The biaxial strain in the (001) plane is sought at which GeO2 (rutile) has a density of 6.076 g/cm³, with a tolerance of 0.020 g/cm³. Calculations with MACE-MPA-0 in MACE 0.3.16 decide the question. Only the settings -1.5, 0, +1.5 and +3 % can be computed.

The search begins at 0 %, where the value obtained is 5.953 g/cm³. It is known that stretching a crystal usually lowers its density. With the present value too low, the next run uses -1.5 % and gives 6.076 g/cm³. With this result the target of 6.076 g/cm³ is reached within the tolerance, and the search stops.